Pressure needed for a given lattice parameter c in Pd3Pt2Ge2Sn3 (P3m1)

We search for the pressure that brings the lattice parameter c of Pd3Pt2Ge2Sn3 (P3m1) to 13.71 Å. The tolerance is 0.02 Å. All runs use r2SCAN in VASP 6.6.1. Runs are possible only at 0, 2, 4 and 6 GPa.

First run: at 2 GPa, the value is 13.81 Å. The current value is too high. The next setting follows from physics, because pressure usually shortens the lattice parameters. We choose 6 GPa. It yields 13.61 Å. The last two runs, joined by a straight line, hit the target near 4.0 GPa. The closest available setting is 4 GPa, which gives 13.70 Å. The tolerance is met, so the search ends. It took three runs in total.